Here's the question: at which strain along [0001] under uniaxial stress does the density of Ga4In3Sb4As3 (R3m) reach 5.344 g/cm³, to within 0.007 g/cm³? We answer it with PBE calculations in the unnamed plane-wave code. The runs available to us cover -1.5, 0, +1.5 and +3 %, and nothing in between.

We start at 0 % and get 5.297 g/cm³. So far the result is too low. We know that stretching a crystal usually lowers its density. That points us to −1.5 %, which comes out at 5.343 g/cm³. Here the result is inside the tolerance, and the search is done after two runs.